This section searches 11 crystals of space group Pm for a minimum direct gap of 3.26 eV ± 0.10 eV. Calculations use PBE in VASP 6.6.1, one candidate at a time. Table: volume per atom per candidate, from earlier calculations.

| candidate | volume per atom (Å³) |
|---|---|
| AlIn3As3P | 27.11 |
| Sc3GaN4 | 13.09 |
| Lu2SiGeO7 | 12.90 |
| AlGa5P6 | 20.85 |
| Cd2Pb2Se3S | 26.00 |
| Cd3HgSe2S2 | 28.16 |
| GaAlN2 | 11.19 |
| LaLu2BiO6 | 14.78 |
| Li2H2SO | 11.41 |
| Zn4TeSe2S | 24.14 |
| AlIn3N4 | 14.56 |

The choice of the next candidate follows a trend seen in earlier results for crystals of space group Pm: a larger volume per atom mostly comes with a smaller minimum direct gap.

Candidate 1: Zn4TeSe2S, result 0.63 eV. Too low. Next candidate with a smaller volume per atom: Li2H2SO (11.41 Å³), result 3.53 eV. Linear estimate from the last two results: volume per atom ≈ 12.60 Å³. Nearest remaining candidate: Lu2SiGeO7 (12.90 Å³), result 4.06 eV. Lu2SiGeO7 does not follow the rule of thumb: its result lies further from the target. Volume per atom alone does not determine the outcome. Since the value is above the target, LaLu2BiO6 is chosen for its larger volume per atom (14.78 Å³). Result: 3.24 eV. The crystal sought has been found, after four runs.